Finding the pressure that gives TaAsTe4 (Cmmm) the wanted lattice parameter b

This memo describes a search for the pressure at which TaAsTe4 (Cmmm) has a lattice parameter b of 9.64 Å, within 0.01 Å. Each run is a calculation with PBE in GPAW 26.7.0. Only the settings 0, 0.5, 1 and 2 GPa can be used for the calculations.

We start at 0 GPa, which gives 9.78 Å.
The value so far is too high. Since pressure usually shortens the lattice parameters, the next run moves to 1 GPa, which gives 9.70 Å.
A straight line through the last two runs reaches the target at about 1.75 GPa. The nearest available setting is 2 GPa, which gives 9.64 Å.
With this result inside the tolerance, the search for 9.64 Å is complete after three runs.